Choosing the biaxial strain in the (110) plane at which Al3GaIn2P6 (P-4m2) attains a required mean nearest-neighbour distance

We want the biaxial strain in the (110) plane at which Al3GaIn2P6 (P-4m2) has a mean nearest-neighbour distance of 2.4171 Å, within 0.0010 Å. To find it, runs are made with GFN1-xTB in tblite. Only the settings -3, -2, -1 and 0 % are available for calculation.

The search starts at 0 %. The result there is 2.4249 Å. So far the result is too high. Given that stretching a crystal usually moves its atoms apart, the setting on the side indicated is −2 %, and it yields 2.4106 Å. A linear estimate from the last two runs puts the target at roughly −1.1 %. We therefore run at −1 %, the closest available setting, and obtain 2.4177 Å. This is within the tolerance of the target, and the search is complete.